**Tuning the minimum direct gap of La2ScInO6 (P2_1/c) by biaxial strain in the (001) plane**

Goal: find the biaxial strain in the (001) plane at which the minimum direct gap of La2ScInO6 (P2_1/c) reaches 4.193 eV, within 0.020 eV. Calculated with vdW-DF-C09 in SIESTA. Relaxation was done separately, with PBEsol. The available settings are -2.4, -1.2, 0, +1.2 and +2.4 %. Nothing in between can be run.

Initial setting 0 %. Got 4.314 eV. Too high. One run does not show which way to go. Second run at +2.4 %: 4.146 eV. From a straight line through the last two results: about +1.7 %. Nearest setting, +1.2 %, gives 4.247 eV. There is no setting that works. +1.2 % gives a result on one side of 4.193 eV, +2.4 % on the other. Both are outside the tolerance. We keep +2.4 %, with 4.146 eV, as the closest. Between the two, a straight line reaches the target at about +1.8 %.